### Finding the biaxial strain in the (0001) plane that gives LaMg2Te3F (P-6m2) a target density

At what biaxial strain in the (0001) plane does LaMg2Te3F (P-6m2) reach a density of 5.563 g/cm³, to within 0.010 g/cm³? Calculations with PBEsol in Quantum ESPRESSO 7.5 can settle this. For this one, runs can be done at 0, +0.8, +1.6 and +2.4 % and nowhere in between.

The first run, at 0 %, gives 5.645 g/cm³. The value so far is too high. Since stretching a crystal usually lowers its density, the next setting to try is +1.6 %, and that gives 5.527 g/cm³.

The linear estimate through the last two runs is about +1.11 %. Running the nearest setting, +0.8 %, gives 5.585 g/cm³. So the search finishes without a setting that works. The target 5.563 g/cm³ lies between the values for the adjacent settings +0.8 % and +1.6 %, and neither is within tolerance. +0.8 % is the nearer of the two at 5.585 g/cm³. Drawing a straight line between them gives an estimate of about +1.10 %.